At which strain along [100] under uniaxial stress does the density of TiV3Co4Si4 (Pm) come to 6.334 g/cm³, within 0.004 g/cm³? This was determined from PBEsol calculations in VASP. Only a fixed set of settings can be used for the runs, namely -1.6, -0.8, 0, +0.8 and +1.6 %.

A first calculation was made at 0 %, giving 6.379 g/cm³.

The value so far is too high. Since stretching a crystal usually lowers its density, the next run uses +0.8 %, which gives 6.358 g/cm³.

From a straight line through the two most recent results, the target should be met near +1.71 %. The run was made at +1.6 %, the nearest possible setting, giving 6.336 g/cm³.

The result is close enough to the target of 6.334 g/cm³, and three runs were needed in total.